The density of Al6Cu2Rh (C2/m) is to be brought to 4.77 g/cm³, within 0.03 g/cm³, by varying the pressure. Each run is a PBEsol calculation in SIESTA 5.4.2. The accessible settings are limited to 0, 5, 10 and 15 GPa.

First run: 0 GPa, giving 4.43 g/cm³. The result so far is too low. As pressure raises the density, the search moves to 10 GPa, which yields 4.78 g/cm³. This lies within the tolerance of the target, so no further run is needed. Total: two runs. Interpolating between the runs gives about 9.71 GPa for exactly 4.77 g/cm³.